Finding the strain along [100] under uniaxial stress that gives AlIn3N4 (Pm) the wanted minimum direct gap

At which strain along [100] under uniaxial stress does the minimum direct gap of AlIn3N4 (Pm) reach 1.257 eV, within 0.010 eV? I ran mBJ calculations in VASP to find out. These runs start from structures that r2SCAN had already relaxed. Calculations were possible at -2, -1, 0, +1 and +2 %, and at no other settings.

The first calculation, at -2 %, gives 1.475 eV. First run: an extreme setting, and the value is too high. There is nothing further out in that direction, so the search moves the other way. 0 % gives 1.378 eV. A straight line through the last two runs reaches the target at about +2.5 %. The nearest available setting is +2 %, which gives 1.259 eV. This one is inside the tolerance, and the search ends with three runs.